This work finds, by MACE-MPA-0+D3(BJ) calculations with MACE, the share of In replaced by Al for which the lattice parameter c of GaIn4P5 (R3m) equals 16.4053 Å to within 0.0600 Å. We considered exclusively the values 0, 25, 50, 87.5 and 100 %.

We start at 87.5 % and obtain 15.9904 Å.

This is too low, and one run does not indicate the direction, so a second run at 25 % follows. It gives 16.7233 Å.

Linear estimation from the last two points suggests about 52 %, so 50 % is run next, yielding 16.4421 Å.

Since this matches the target of 16.4053 Å within the tolerance, no further runs are needed.